This search concerned the strain along [010] under uniaxial stress needed for PdTeSe (C2/m) to reach a transverse strain of 0.57 %, within 0.05 %. The transverse strain was calculated with PBE, using VASP. The calculations were restricted to the settings -1.5, -0.75, +0.75 and +1.5 %, and no other values were accessible.

A first run was made at +1.5 % and gave -0.53 %. Because a crystal that is stretched in one direction usually shrinks across it, and the value obtained so far was too low, the appropriate next setting was -0.75 %. It gave 0.27 %.

A linear estimate from the last two runs put the target at about -1.59 %, so the next run was made at the nearest available setting, -1.5 %. It gave 0.54 %. This was within the tolerance, and the search ended there.